The search covers 13 crystals of space group F-43m, looking for a formation energy of -1.43 eV/atom give or take 0.05 eV/atom. Each candidate is calculated in turn, with PBEsol in VASP 6.6.1.

Earlier calculations give the mean nearest-neighbour distance of each candidate, as listed below.

| candidate | mean nearest-neighbour distance (Å) |
|---|---|
| NbNi4Sn | 2.51 |
| HfTiIr4 | 2.71 |
| MgCr4CdSe8 | 2.52 |
| Li2TlCd | 2.92 |
| MnInFeCo | 2.56 |
| MnCoOsSi | 2.49 |
| TiSi5N8 | 1.85 |
| Ni5CuO8 | 1.91 |
| ErAg4Re | 2.82 |
| YTaZnRe | 2.85 |
| TiAlFeCo | 2.48 |
| ZnSO4 | 1.54 |
| Mn4FeCuS8 | 2.20 |

Earlier results suggest a rule for crystals of space group F-43m. Those with a larger mean nearest-neighbour distance mostly show a higher formation energy, and the next candidate is picked accordingly.

First candidate: NbNi4Sn. It gives -0.22 eV/atom. Since the value is too high, ZnSO4 is chosen for its smaller mean nearest-neighbour distance of 1.54 Å. Its result is -1.45 eV/atom. The crystal matches the target of -1.43 eV/atom, so no further crystals need checking.